Using VASP 6.6.1 with r2SCAN+D3(BJ), we determined which pressure brings the density of TaS2 (R3m) to 7.269 g/cm³, allowing a deviation of 0.010 g/cm³. Runs are available at 0, 0.5, 1 and 2 GPa and at no other settings.

At 0 GPa, the calculated value is 6.984 g/cm³.

Given that pressure raises the density, and that the value found so far is too low, the search continues at 0.5 GPa. The result there is 7.065 g/cm³.

The last two values, joined by a straight line, point to about 1.76 GPa. Since 2 GPa is the closest available setting, it was used next and gives 7.268 g/cm³.

With the target of 7.269 g/cm³ now matched within the tolerance, the search ends after three runs.